To find the biaxial strain in the (001) plane at which AlInAsN (Pmm2) has a mean nearest-neighbour distance of 2.140 Å (within 0.001 Å), I ran a series of PBE calculations in Quantum ESPRESSO 7.5. It should be said that the calculations are restricted to -1.5, -0.75, 0, +0.75 and +1.5 %.

At +1.5 %, the calculation gives 2.156 Å. Because stretching a crystal usually moves its atoms apart, and the current value is too high, the appropriate next step is +0.75 %. The run there gives 2.151 Å. A straight line through the last two runs reaches the target at about −0.90 %. The nearest available setting is −0.75 %, which gave 2.140 Å. At −0.75 %, the result of 2.140 Å meets the target of 2.140 Å. This took three runs.